Searching crystals of the CsCl type that contain nickel for a given maximum zone-centre phonon frequency without LO shift

One candidate at a time, EAM calculations in LAMMPS give the maximum zone-centre phonon frequency without LO shift of 8 crystals of the CsCl type that contain nickel until one reaches 264.9 cm⁻¹, within 2.0 cm⁻¹. For all candidates, the mean atomic mass is available beforehand:

| candidate | mean atomic mass (u) |
|---|---|
| TiNi | 53 |
| NiMo | 77 |
| CoNi | 59 |
| NiPd | 83 |
| NiPt | 127 |
| NiCu | 61 |
| AlNi | 43 |
| FeNi | 57 |

In earlier results on crystals of the CsCl type that contain nickel, mean atomic masses and maximum zone-centre phonon frequencies without LO shift mostly move in opposite directions: a higher mean atomic mass, a lower maximum zone-centre phonon frequency without LO shift. That guides the choice.

First up: NiPt. Result: 219.1 cm⁻¹.

Too low. A crystal with a lower mean atomic mass comes next: NiPd, at 83 u. It gives 217.6 cm⁻¹.

Against the tendency, NiPd landed further from the target. Clearly mean atomic mass alone does not decide. To bring the value up, the next candidate has a lower mean atomic mass: TiNi (53 u). It returns 266.7 cm⁻¹.

The search ends here, after three runs. This crystal is the one sought.